Which of 14 crystals of space group R-3m has a maximum zone-centre phonon frequency without LO shift of 236.5 cm⁻¹, within 10.0 cm⁻¹? To answer this, the maximum zone-centre phonon frequency without LO shift is calculated for one candidate at a time with PBEsol in VASP.

The following table lists the volume per atom of each candidate, known from earlier calculations.

| candidate | volume per atom (Å³) |
|---|---|
| ScTiN2 | 10.1 |
| KPt2S3 | 22.8 |
| Ca2PCl | 24.6 |
| GaInN2 | 11.0 |
| TlBiS2 | 26.1 |
| AlCuS2 | 18.2 |
| Mg2TeSe | 22.9 |
| Rb3Ag3As2 | 29.0 |
| IrPb | 19.2 |
| NaCoO2 | 9.3 |
| Al2AsP | 17.0 |
| LaCuS2 | 28.7 |
| LiSbTe2 | 27.4 |
| InAgS2 | 19.2 |

For crystals of space group R-3m, earlier results indicate that the maximum zone-centre phonon frequency without LO shift is mostly lower where the volume per atom is larger. This trend guides the choice. Calculation begins with KPt2S3, which gives 355.9 cm⁻¹. This is too high, so a crystal with a larger volume per atom comes next: LiSbTe2, whose volume per atom is 27.4 Å³. It gives 215.6 cm⁻¹. The last two results, on a straight line, point to a volume per atom near 26.7 Å³. Among the candidates not yet calculated, TlBiS2 (26.1 Å³) lies nearest and gives 236.7 cm⁻¹. In total three runs were needed to find the crystal that was looked for.